### Finding the share of Ga replaced by Al that gives Ga4Bi2SbP (I-42m) a chosen Debye temperature

Here the share of Ga replaced by Al serves as the setting to be tuned. The goal is a Debye temperature of 267 K for Ga4Bi2SbP (I-42m), within 1 K, as calculated with PET-MAD-S 1.6 in UPET. Each calculation must use one of the settings 25, 50, 75 and 100 %. Settings outside this list are not available.

The search begins at 25 %, which gives 244 K. The first run was made at an extreme setting. Its result was too low. This left only the settings on one side as candidates. The next choice was 50 %, which gave 252 K. The last two runs suggest, by a linear estimate, a setting of about 97 %. The closest available one is 100 %. It gives 268 K. This result lies within the tolerance, so the search ends here.